The task is to find, among 13 films that contain oxygen, one with an electron affinity of 1.29 eV (within 0.20 eV). Candidates are calculated one by one using r2SCAN in VASP. Relaxation of the structures was done separately, with PBEsol. Earlier calculations give the band gap for each candidate:

| candidate | crystal structure | film | band gap (eV) |
|---|---|---|---|
| MgGeO3(100) | C2/m | 18.5 Å | 3.440 |
| Zr3Hf2O10(001) | – | 8 Å, Hf at the surface | 3.742 |
| SrZrO3(100) | Pnma | 11.6 Å | 4.138 |
| BaSrTiO4(100) | I4mm | 9.8 Å | 2.073 |
| ZrSiO4(100) | I-4m2 | 7.4 Å | 3.717 |
| GeO2(001) | – | 7 Å, Ge at the surface | 1.134 |
| LiInO2(11-20) | R-3m | 6.4 Å | 1.986 |
| CaO(001) | rock salt | 7.2 Å | 3.342 |
| ZnO(110) | zinc blende | 9.7 Å | 1.548 |
| MgO(001) | rock salt | 16.8 Å | 4.346 |
| SnO2(0001) | P3_121 | 6.3 Å | 1.851 |
| HfO2(001) | I4_1/amd | 5.2 Å | 4.405 |
| Al2O3(0001) | R-3c | 13.0 Å | 5.719 |

Earlier results for films that contain oxygen show that those with a larger band gap mostly have a smaller electron affinity. We use this to choose the next candidate.

The search opens with ZrSiO4(100), whose electron affinity is 2.34 eV.

The result is too high. We move to MgO(001), whose band gap is larger at 4.346 eV, and get 1.13 eV.

This is the crystal we were looking for, so the search stops here.